Here it is shown how one of 9 crystals of four elements can be found with an effective electron mass within 0.020 mₑ of 0.374 mₑ. Each calculation is made with PBEsol in Quantum ESPRESSO 7.5 and covers a single candidate. For each candidate, the minimum direct gap has been calculated before. The values are as follows.

```
candidate   structure  minimum direct gap (eV)
AlGa2SbAs2       Imm2                    0.409
Zn3Cd3SeS5       P3m1                    1.132
ZnBeTeS            Cm                    1.771
NbVWO8             Cm                    1.878
Al4SeC2S          I-4                    1.347
Y2Al3Ga3N8         Pm                    2.518
K2CaSiO4        I-42m                    3.839
ScIn2B3N6        P31m                    1.783
Al2GaP2N        I-4m2                    0.350
```

Earlier results for crystals of four elements show that those with a larger minimum direct gap mostly have a larger effective electron mass. This is used to guide the choice of the next candidate.

The search is started with Al2GaP2N. Its effective electron mass comes out as 0.115 mₑ. The value is too low. The next candidate is therefore ZnBeTeS, whose minimum direct gap of 1.771 eV is larger, and 0.362 mₑ is found for it. Since the result is close enough to the target, 0.374 mₑ, this crystal is taken as the answer.